We seek, among 13 crystals that contain germanium, a crystal whose effective hole mass equals 0.276 mₑ to within 0.050 mₑ, calculating the effective hole mass of each candidate in turn with VASP using rev-vdW-DF2. As a starting point, the minimum direct gap of every candidate is available from earlier calculations, and these values are given in the following table.

```
candidate           minimum direct gap (eV)
GePSe3 (C2/m)                         0.830
Ge4Te2SeS (P2_1/m)                    0.534
Ge5Sn3TeSe7 (Pm)                      0.570
CdGeO2 (P4mm)                         1.530
GeSnO2 (Pmc2_1)                       1.675
GeS (Cmcm)                            0.932
MgGeSn4O6 (P4mm)                      1.064
GeBiSbTe4 (P2_1/m)                    0.361
GeSnS2 (Cmc2_1)                       1.002
GeO (Pnma)                            1.656
Ge2SbAsS5 (P3m1)                      0.503
Ge3Cl8 (P2_1/c)                       1.589
Ti2GePbO6 (P4mm)                      2.504
```

Since earlier results for crystals that contain germanium show that those with a larger minimum direct gap mostly have a larger effective hole mass, the minimum direct gap of each candidate offered a guide to where its effective hole mass would lie.

Calculated first, GePSe3 has an effective hole mass of 0.420 mₑ. The value lies above the target, which points to a candidate whose minimum direct gap is smaller. For Ge4Te2SeS, with 0.534 eV, the result is 0.143 mₑ. A straight line through the last two results puts the target at a minimum direct gap of about 0.676 eV. Of the remaining candidates, Ge5Sn3TeSe7 comes nearest with 0.570 eV, and it gives 0.358 mₑ. Taken together, the results obtained so far and the rule that guided the search place the desired crystal at a minimum direct gap between 0.534 eV and 0.570 eV, yet none of the untried candidates falls within that window. The closest value came from Ge5Sn3TeSe7, at 0.358 mₑ.